The target for GaAl3As4 (P-43m) is a mean nearest-neighbour distance of 2.4541 Å, within 0.0200 Å. The setting to find is the share of Al replaced by B, and PET-MAD-S 1.6 calculations in UPET are used for it. The available settings are 0, 33.3, 66.7 and 100 %, and no others.

Run one is at 33.3 % and yields 2.2685 Å. That is too low. One run alone does not tell which way to go, so the next is at 66.7 %. It gives 2.2207 Å.

That step went the wrong way, so the next run is on the other side, at 0 %. It gives 2.4582 Å. That matches 2.4541 Å within the tolerance, so no more runs are needed.